The aim is to find, among 10 crystals with the rock-salt structure, one whose elastic constant C44 comes to 154.5 GPa, within 5.0 GPa. I ran PET-MAD-S 1.6 in UPET 0.3.1 for one candidate at a time.

The table below lists the volume per atom of each candidate, taken from earlier calculations.

\begin{tabular}{lr}
\hline
candidate & volume per atom (Å³) \\
\hline
LaSb & 35.095 \\
LaN & 17.922 \\
ZrN & 12.164 \\
LuN & 13.086 \\
LaBi & 36.845 \\
TlBr & 37.206 \\
CaTe & 32.555 \\
LaAs & 29.121 \\
LaP & 27.353 \\
MgO & 9.276 \\
\hline
\end{tabular}

Among crystals with the rock-salt structure, the earlier calculations mostly pair a larger volume per atom with a lower elastic constant C44. I applied this rule only to crystals with the rock-salt structure when choosing the next candidate. For the first candidate, ZrN, I obtained 99.1 GPa. The value lies below the target, so I went on to MgO, whose volume per atom is smaller (9.276 Å³). It gave 157.8 GPa. With this result within the tolerance, the search is over after two runs, and this is the crystal I was after.